### Determination of the strain along [11-20] under uniaxial stress that yields a target volume per atom in ZnPtF6 (R-3)

For ZnPtF6 (R-3), the strain along [11-20] under uniaxial stress is sought that yields a volume per atom of 12.36 Å³, with a tolerance of 0.01 Å³. Answers are obtained from PBEsol calculations carried out with GPAW 26.7.0. The available runs are restricted to settings of -1, -0.5, 0, +0.5 and +1 %.

A first calculation is made at 0 %, giving 12.33 Å³.

The current value is too low. As stretching a crystal usually gives it more volume, the appropriate next setting is +0.5 %, for which the calculation returned 12.37 Å³.

The result agrees with the target of 12.36 Å³ within the tolerance, which concludes the search.